From a set of 9 films with (110) faces, a crystal with an electron affinity of 2.1 eV, allowing a deviation of 0.1 eV, is to be found. Each candidate is calculated individually in VASP 6.6.1 at the HSE06+D3(BJ) level. The geometries are those obtained from an earlier relaxation with PBE.

Values of band gap from earlier calculations are given for each candidate in the following table.

| candidate | crystal structure | film | band gap (eV) |
|---|---|---|---|
| Al5As3P2(110) | – | 10 Å, P at the surface | 1.5 |
| Al5Sb2As3(110) | – | 10 Å, Sb at the surface | 0.9 |
| AlAs(110) | – | 10 Å, As at the surface | 1.4 |
| SrTe(110) | rock salt | 9.5 Å | 2.5 |
| InSb(110) | zinc blende | 9.3 Å | 1.3 |
| InAs(110) | zinc blende | 13.1 Å | 1.1 |
| CsCl(110) | rock salt | 17.5 Å | 5.3 |
| KBH4(110) | F-43m | 7.1 Å | 6.2 |
| LuN(110) | rock salt | 10.1 Å | 1.6 |

In earlier results for films with (110) faces, the electron affinity is mostly smaller when the band gap is larger. The selection of candidates is based on this.

The calculation of CsCl(110) is carried out first and gives 1.1 eV. A smaller band gap is sought in the next candidate because the last result lies below the target. This leads to LuN(110), with 1.6 eV, which gives 2.1 eV. This crystal is therefore accepted as the one looked for, and the search is concluded.